We set out to find which pressure gives Al2Cu (I4/mcm) a Debye temperature of 439.6 K, within 2.0 K, by calculating with PBEsol in VASP. Any answer has to come from a short list, since runs are available at 0, 1.5, 3 and 6 GPa and nowhere in between.

We begin at 0 GPa, which yields 425.5 K.

The search began at an extreme setting, and the result came out too low. That leaves settings on one side only. Trying 1.5 GPa next gives 433.0 K.

On a straight line through the last two points, the target falls at about 2.8 GPa. The closest setting we can use is 3 GPa, and it yields 440.4 K.

That is within the tolerance, so the search stops here.

The full sequence of calculations, as described above, is set out in the table below.

| pressure (GPa) | elastic Debye temperature (K) |
|---|---|
| 0 | 425.5 |
| 1.5 | 433.0 |
| 3 | 440.4 |